Goal: among 10 sheets that contain fluorine, find one whose electron affinity is 4.6 eV, allowing 0.1 eV either way. We run rev-vdW-DF2 in Quantum ESPRESSO for one candidate at a time.

We start from the band gap of the candidates, which earlier calculations have already provided.

| candidate | form | band gap (eV) |
|---|---|---|
| PbBrF | single layer | 2.98 |
| WO2F2 | 3 layers | 2.57 |
| ZrSnF6 | 2 layers | 4.14 |
| BaSn2PbF8 | single layer | 4.30 |
| TlF | 4 layers | 3.03 |
| TlGeF3 | 2 layers | 3.49 |
| SnH4N2F2 | 2 layers | 3.26 |
| BaSnF4 | single layer | 4.02 |
| SrBiS2F | single layer | 0.85 |
| PbIF | single layer | 2.26 |

For sheets that contain fluorine, earlier results suggest that the band gap and the electron affinity tend to move in opposite directions: a larger band gap mostly means a smaller electron affinity. That guides which candidate to try.

First up is PbBrF, with an electron affinity of 4.3 eV. Too low, so the next candidate should have a smaller band gap. We take PbIF (2.26 eV) and get 4.4 eV. The result is below the target, so we move to a smaller band gap and try SrBiS2F, at 0.85 eV. It gives 4.6 eV. This crystal meets the target of 4.6 eV within the tolerance, and the search ends.